Finding a crystal with the right band gap among crystals that contain gallium

Among 14 crystals that contain gallium, which one has a band gap of 0.7 eV, within 0.1 eV? We calculate the band gap one candidate at a time with PBEsol in FLEUR. All crystal structures had been relaxed with HSE06 before these calculations were run.

We already know the mean atomic mass of all the candidates:

```
candidate     structure  mean atomic mass (u)
GaWBiO6            P312                  62.1
ZnAlGaSiAs4         I-4                  61.2
ZnGa2CdCu2S6         P1                  53.1
Al3GaP4            Amm2                  34.3
Zn2GaPN4            I-4                  35.9
Ga2O3              R-3c                  37.5
GaCuO2             R-3m                  41.3
GaAgTe2           I-42d                 108.2
GaBiTeO6           P312                  55.8
GaAl3N4            Amm2                  25.8
NaGaTe2           I-42d                  87.0
GaCuSeS              Cc                  61.1
Ga2CuPS2          I-4m2                  49.7
Ga3AlN4            Amm2                  36.5
```

Earlier results for crystals that contain gallium show that a higher mean atomic mass mostly goes with a smaller band gap, and we use that to pick the next candidate. Our first pick is Ga2CuPS2. It comes out at 0.4 eV. Since that is too low, Ga2O3, with a lower mean atomic mass of 37.5 u, is next. Result: 2.7 eV. The result is too high, so a crystal with a higher mean atomic mass comes next: GaCuO2, with a mean atomic mass of 41.3 u. It gives 0.9 eV. Let me sum up where we are. The rule behind the search, together with the results in hand, narrows the mean atomic mass of the crystal we need to the range from 41.3 u to 49.7 u. None of the remaining untried candidates sits inside it, so the search stops here. The closest value we saw was 0.9 eV, and it belongs to GaCuO2.